Using the unnamed code with HSE06, candidates among 11 crystals that contain aluminium are calculated one by one until one has a minimum direct gap of 1.66 eV, within 0.20 eV. Geometries come from an earlier relaxation with PBEsol. Already available for all candidates is the mean atomic mass:

\begin{tabular}{lr}
\hline
candidate & mean atomic mass (u) \\
\hline
Li2AlGaO4 (C2/m) & 21.8 \\
Al2O3 (R-3) & 20.4 \\
AlBN2 (R3m) & 16.5 \\
AlInO3 (P6\_3/mmc) & 38.0 \\
YScAlN3 (P3m1) & 33.8 \\
Ba2TaAlO6 (Fm-3m) & 57.9 \\
Sc3Al5N8 (Pm) & 23.9 \\
Al2GaN3 (P6\_3mc) & 27.6 \\
AlHO2 (Pa-3) & 15.0 \\
Al2In3SbP4 (Cm) & 64.4 \\
AlIn5Sb6 (P3m1) & 111.0 \\
\hline
\end{tabular}

Earlier results for crystals that contain aluminium show that those with a higher mean atomic mass mostly have a smaller minimum direct gap. This guides the choice. Run 1 is AlHO2. Result: 7.31 eV. Since the value is too high, a crystal with a higher mean atomic mass is chosen next. This is Al2In3SbP4, with 64.4 u, and it gives 1.60 eV. Close enough to 1.66 eV, so this crystal is the answer. Stopped after two runs.